### Finding the strain along [0001] under uniaxial stress that gives GaS (R3m) the wanted band gap

So here's the problem: for GaS (R3m), what strain along [0001] under uniaxial stress gives a band gap of 1.503 eV, to within 0.020 eV? We'll work it out with PBEsol+D3(BJ) calculations in SIESTA. Runs exist for 0, +1.2, +2.4 and +3.6 %. Those are the only settings we can pick from.

We start at 0 % and get 1.289 eV.
So the opening run was at the edge of the range, and it gave too low a value. There is no room to go further out, which means every remaining candidate is on one side. We take +2.4 % next and get 1.499 eV.
That meets the target of 1.503 eV within the tolerance. The search took two runs in total.